At which pressure does the density of MgF2 (rutile) come to 3.314 g/cm³, within 0.010 g/cm³? We answer this with PBEsol runs in VASP. The setup allows runs at 0, 2, 4 and 6 GPa and at no other settings.

First run at 0 GPa: 3.166 g/cm³. We know that pressure raises the density. With the value too low, the next setting is 4 GPa, and it returns 3.283 g/cm³. Right direction, too short a step. The next run at 6 GPa gives 3.337 g/cm³. Neither 4 GPa nor 6 GPa gives a result within the tolerance of the target value, although 3.314 g/cm³ lies between them and the two settings are neighbours. 6 GPa is closer, at 3.337 g/cm³. Drawing a straight line between the two results, the target falls at about 5.1 GPa.